# Search for the pressure that gives InNi2Bi (P4mm) a target volume per atom

The question is at which pressure the volume per atom of InNi2Bi (P4mm) reaches 15.647 Å³, within 0.100 Å³. Calculations with r2SCAN in the unnamed plane-wave code answer it. Calculations can be performed at 0, 4, 8, 12 and 16 GPa and at no other setting.

The first run is made at 0 GPa. It gives 17.733 Å³.

The last result was too high. It follows from physics that pressure lowers the volume per atom. The search accordingly proceeds to 8 GPa. The run gives 16.547 Å³.

The last step went the right way but not far enough. The next run is at 12 GPa, further on. It gives 16.097 Å³.

The last two results define a straight line. It meets the target near 16.0 GPa. The next run is at 16 GPa, the nearest available setting, and gives 15.705 Å³.

This matches the target of 15.647 Å³ closely enough. The search ends.

Below, the runs are listed in the order in which they were carried out.

```
pressure (GPa)  volume per atom (Å³)
0                             17.733
8                             16.547
12                            16.097
16                            15.705
```